Calculations with PBE in CP2K are run on one candidate at a time to find which of 12 crystals that contain oxygen has a mean nearest-neighbour distance of 1.8403 Å, within 0.0200 Å. Listed below is the mean atomic mass of each candidate, known beforehand.

```
candidate           mean atomic mass (u)
Cs2AuPtO6 (Fm-3m)                     75
NaLaPb2O6 (Amm2)                      67
LaLuCu2O4 (C2/m)                      63
NiO (R-3m)                            37
Si2GeSnO8 (P-1)                       31
La2MgTiO6 (P2_1/c)                    45
Y2TaNbO8 (Immm)                       48
Y2VInO7 (Cm)                          41
LaAlO3 (R-3c)                         43
LiGaIr4O8 (F-43m)                     70
LaV2InO8 (I-4m2)                      40
GeO2 (P4_32_12)                       35
```

For crystals that contain oxygen, earlier data link a higher mean atomic mass to a larger mean nearest-neighbour distance in most cases, and this steers the selection. The first candidate is LaLuCu2O4, with a mean nearest-neighbour distance of 1.9631 Å. The last result is too high, so a crystal with a lower mean atomic mass comes next: La2MgTiO6, at 45 u. It gives 2.0794 Å. Against the rule of thumb, La2MgTiO6 lands further from the target. The mean atomic mass alone does not decide the outcome, and the search goes on. As the value is above the target, Si2GeSnO8 is chosen next for its lower mean atomic mass of 31 u. It yields 1.8214 Å. This crystal is the one sought, and the search ends.